# Target effective hole mass within crystals of space group P6_3/mmc that contain sulfur

The search covers 9 crystals of space group P6_3/mmc that contain sulfur. Its aim is an effective hole mass of 3.6 mₑ, within 0.1 mₑ. Each step is one calculation with r2SCAN in VASP. Earlier calculations give the band gap of each candidate. The table lists these values.

| candidate | band gap (eV) |
|---|---|
| BaPdS3 | 0.33 |
| Cs3AuS | 2.03 |
| GaCuS2 | 0.78 |
| GaInS3 | 0.34 |
| NaS | 1.65 |
| PbS | 1.73 |
| ScTlS2 | 1.21 |
| Cs3CuS | 1.95 |
| BaPtS3 | 0.92 |

The choice of candidate follows a rule for crystals of space group P6_3/mmc that contain sulfur. In earlier results, a larger band gap mostly came with a larger effective hole mass.

1. Candidate one is ScTlS2. The calculated value is 0.3 mₑ.
2. The result falls short. Next comes Cs3CuS, with a larger band gap of 1.95 eV. The calculation gives 3.4 mₑ.
3. The linear estimate from the last two results is a band gap of roughly 2.00 eV. Cs3AuS, with 2.03 eV, is the closest of those left, and its result is 3.6 mₑ.

This is the crystal sought. The search stops after three runs.